A screen of crystals that contain nitrogen for a given band gap

We look for a band gap of 3.53 eV, within 0.10 eV, among 11 crystals that contain nitrogen. Each candidate is calculated separately. The method is rev-vdW-DF2, the program VASP 6.6.1. The structures used here come from an earlier relaxation with PBE.

For each candidate we already know the mean atomic mass:

```
candidate          mean atomic mass (u)
ScAl3In2N6 (Cm)                   36.63
Zr4Al2CN (P-3m1)                  55.61
Al5GaN6 (Cm)                      24.06
YScAlN3 (Imm2)                    33.81
TiNbN2 (P-6m2)                    42.20
ZnSiN2 (Pna2_1)                   30.37
HfCrCN (R3m)                      64.13
ScAlGa2In2N6 (Cm)                 43.76
Sr2N (R-3m)                       63.08
NbMoN2 (P-3m1)                    54.22
Si2GeN4 (Pm)                      26.40
```

The mean atomic mass helps us here. In earlier results for crystals that contain nitrogen, crystals with a higher mean atomic mass mostly had a smaller band gap.

We start with Sr2N. The result is 0.00 eV. The value is below the target. Next comes Si2GeN4, whose mean atomic mass is lower at 26.40 u. The result is 3.49 eV. So this is the crystal we were looking for.